Among 11 crystals of space group C2/c, the aim is a longitudinal speed of sound of 4.7 km/s (tolerance 0.1 km/s). Candidates are calculated one by one using MACE-MPA-0 in MACE 0.3.16. For each candidate, the volume per atom is known from earlier calculations and is listed below.

| candidate | volume per atom (Å³) |
|---|---|
| Na2LiAgO2 | 15.383 |
| LaNbSe4 | 27.194 |
| BaNaCuO2 | 17.943 |
| BaCuAgO2 | 18.272 |
| PtAs2 | 20.559 |
| NaFeSn2O6 | 14.370 |
| Hf2CrN3 | 10.752 |
| HfSi2O6 | 12.957 |
| Zr2HfO | 17.985 |
| SrCa2Te3 | 34.528 |
| NiPd3 | 14.411 |

Guided by earlier results for crystals of space group C2/c, in which the longitudinal speed of sound is mostly lower where the volume per atom is larger, the search proceeds accordingly. Starting with Hf2CrN3, we obtain a longitudinal speed of sound of 5.4 km/s. To lower the result, the search moves to a larger volume per atom with Na2LiAgO2 (15.383 Å³), which gives 4.0 km/s. Linear estimation gives a volume per atom of about 13.067 Å³ for the target. Among the candidates left, HfSi2O6 lies nearest at 12.957 Å³, and its result is 6.0 km/s. Drawing a straight line through the last two results suggests a volume per atom near 14.534 Å³. The nearest remaining candidate is NiPd3 (14.411 Å³), giving 4.6 km/s. This crystal meets the target of 4.7 km/s within the tolerance, so the search stops here.